## Which of the crystals of space group R3m has the wanted maximum zone-centre phonon frequency without LO shift

Out of 10 crystals of space group R3m, we want the one with a maximum zone-centre phonon frequency without LO shift of 853.1 cm⁻¹, within 20.0 cm⁻¹. Calculations use MACE-MPA-0 in MACE 0.3.16 and treat one candidate at a time. Earlier calculations give the volume per atom of each candidate, as listed in the table below.

```json
[
  {"candidate": "Mn3Ni2Pd2", "volume per atom (Å³)": 12.861},
  {"candidate": "ZnPbTeS", "volume per atom (Å³)": 30.780},
  {"candidate": "NbVPC", "volume per atom (Å³)": 12.614},
  {"candidate": "ZrSi6C7", "volume per atom (Å³)": 11.347},
  {"candidate": "TiW2Si2C5", "volume per atom (Å³)": 11.938},
  {"candidate": "Mg2Pb3SeS4", "volume per atom (Å³)": 23.960},
  {"candidate": "Zn3CdO4", "volume per atom (Å³)": 13.461},
  {"candidate": "HfSnPb2O6", "volume per atom (Å³)": 14.466},
  {"candidate": "Zn4CuO5", "volume per atom (Å³)": 12.323},
  {"candidate": "AlGa4N5", "volume per atom (Å³)": 11.471}
]
```

Previous results for crystals of space group R3m indicate that the maximum zone-centre phonon frequency without LO shift is mostly lower when the volume per atom is larger. That helps us choose among the candidates.

The first candidate is Mg2Pb3SeS4, and its maximum zone-centre phonon frequency without LO shift comes out as 287.9 cm⁻¹. With the value too low, the next choice is ZrSi6C7, which has a smaller volume per atom of 11.347 Å³ and gives 852.9 cm⁻¹. We have found the crystal we were looking for, after two runs.